This page tracks a search: what pressure brings the lattice parameter a of LaSe (rock salt) to 6.0310 Å, to within 0.0070 Å? The calculations use rev-vdW-DF2 in CP2K. The workflow accepts only 0, 1.5, 3 and 6 GPa as settings, so the answer has to come from this list.

We start at 6 GPa and get 5.9624 Å. The current value is too low. Physics tells us that pressure usually shortens the lattice parameters. On that basis we pick 3 GPa next and get 6.0270 Å. That is within the tolerance, so no further runs are needed.